Searching point defects in crystals that contain cobalt for a target substitution energy

Which of 11 point defects in crystals that contain cobalt has a substitution energy of 1.658 eV, within 0.100 eV? The substitution energy is calculated with PBEsol in GPAW, one candidate at a time. The table below lists the change in volume per atom of each candidate, taken from earlier calculations.

| candidate | crystal structure | defect | change in volume (%) |
|---|---|---|---|
| CoSi | P2_13 | Ge-doped, cell of 32 atoms | 0.775 |
| Al7Co | P2/m | Ga-doped, cell of 32 atoms | 0.113 |
| HfCo2Si2 | I4/mmm | As-doped, cell of 25 atoms | 0.650 |
| Co2NiRuSi8 | P4/mmm | Ga-doped, cell of 24 atoms | 4.179 |
| Zn2Co3O8 | P6_3mc | Mg-doped, cell of 26 atoms | 0.415 |
| CoP3 | Im-3 | Pt-doped, cell of 32 atoms | 2.328 |
| TaCo6W | P4/mmm | Nb-doped, cell of 32 atoms | 0.352 |
| Co8Si7Ge | R3 | Au-doped, cell of 32 atoms | 2.807 |
| CoIrSi4 | P4/mmm | Au-doped, cell of 24 atoms | 1.800 |
| CoNiPdSi6 | P3m1 | Pt-doped, cell of 36 atoms | 1.713 |
| MnAlCoSi | F-43m | Ge-doped, cell of 32 atoms | 0.718 |

Within point defects in crystals that contain cobalt, the substitution energy has mostly been higher where the change in volume per atom is larger, according to earlier results. This rule, limited to point defects in crystals that contain cobalt, steers the choice of candidates.

We begin with Pt-doped CoNiPdSi6. Its substitution energy comes out as -0.078 eV.

That is too low, so the next candidate has a larger change in volume per atom: Ga-doped Co2NiRuSi8, with 4.179 %. It gives 2.412 eV.

Since the result lies above the target, we turn to a crystal with a smaller change in volume per atom. This is Au-doped Co8Si7Ge, at 2.807 %, and it gives 2.688 eV.

With Au-doped Co8Si7Ge the value moved away from the target. The change in volume per atom is a useful guide but not a complete one, so we continue. Since the result lies above the target, we turn to a crystal with a smaller change in volume per atom. This is Au-doped CoIrSi4, at 1.800 %, and it gives 1.599 eV.

This crystal is the one that was looked for, so the search ends here.